### In-plane stress of AuSn (NiAs type) as a function of biaxial strain in the (0001) plane

The aim is to find the biaxial strain in the (0001) plane at which the in-plane stress of AuSn (NiAs type) equals -3.30 GPa to within 0.30 GPa. Calculations were performed with PBEsol in Quantum ESPRESSO 7.5. Calculations are available only at -2, -1, +1 and +2 %.

At +2 %, the first calculation yields 3.00 GPa.

Because more stretching needs more tensile stress and the present value is too high, setting -1 % was taken next. It gave -1.67 GPa.

The last two results, connected by a straight line, meet the target at about -2.0 %. At -2 %, the closest available setting, the result is -3.33 GPa.

With this result inside the tolerance, the search is complete. It required three runs.